Among 13 crystals that contain iron, I looked for one with a Debye temperature of 364 K within 10 K, calculating the Debye temperature with PET-OMat-S in UPET 0.3.1 for one candidate at a time.

The volume per atom of every candidate is known from earlier calculations and is given in the following table.

| candidate | structure | volume per atom (Å³) |
|---|---|---|
| AlFe2Sn | Heusler | 13.5 |
| FeCo2Pd | P4mm | 12.3 |
| Fe3CoNi4B4 | Amm2 | 8.8 |
| Mn2Fe2N | Cmmm | 10.3 |
| MnFeCo3Pd3 | P4mm | 13.1 |
| BaFeAgAs2 | I-4m2 | 23.3 |
| Fe3CoPt3 | Cm | 13.6 |
| CrFeN2 | P-4m2 | 9.9 |
| Fe3PdN | Pm-3m | 11.6 |
| FeCo2Ni | I-4m2 | 11.0 |
| FeCoPd2 | Pmmm | 13.6 |
| MnFeB2 | Pmn2_1 | 8.2 |
| FeAsO4 | Cmcm | 12.2 |

For crystals that contain iron, previous results indicate that the Debye temperature is mostly lower when the volume per atom is larger. This guided my selection.

I began with FeAsO4 and found a Debye temperature of 493 K.

Since the result is above the target, the next candidate was Fe3CoPt3, with a larger volume per atom of 13.6 Å³. This gave 289 K.

Drawing a straight line through the two most recent points, I expect the target at a volume per atom of roughly 13.1 Å³. I therefore calculated MnFeCo3Pd3, whose volume per atom of 13.1 Å³ is the closest left, and obtained 363 K.

This matches the target of 364 K within the tolerance, so the search ended here after three runs.